### Biaxial strain in the (100) plane required for a given mean nearest-neighbour distance of NiB (Cmcm)

Target: mean nearest-neighbour distance of NiB (Cmcm) equal to 1.93 Å ± 0.01 Å, varying the biaxial strain in the (100) plane. Method: CHGNet 0.3.0, run in the chgnet package. Runs can be performed at -3.6, -2.4, -1.2 and 0 %, and at no other setting.

The first run, at 0 %, gives 1.95 Å. It is known that stretching a crystal usually moves its atoms apart. With the present value too high, the next run uses -2.4 % and gives 1.91 Å. Assuming a straight line through the last two results, the target lies near -1.2 %. The run is made at the closest available setting, -1.2 %, and gives 1.93 Å. The deviation from 1.93 Å is within the tolerance. The search is complete after three runs.